We sought the strain along [001] under uniaxial stress at which the uniaxial stress of ZrHf3O8 (P-42m) reaches 4.0 GPa, within 0.5 GPa, using PET-MAD-S 1.6 calculations in UPET. Only the settings -2, -1, +1 and +2 % are accessible in the present set of runs.

Our initial setting of +1 % gives 3.0 GPa.

At this stage the result was too low. It is known that more stretching needs more tensile stress, so +2 % was chosen next, giving 5.6 GPa.

Linear interpolation between the results for the adjacent settings +1 % and +2 % reaches the target of 4.0 GPa at about +1.4 %, but no available setting lies there. Both results fall outside the tolerance, and the closer one, 3.0 GPa, belongs to +1 %.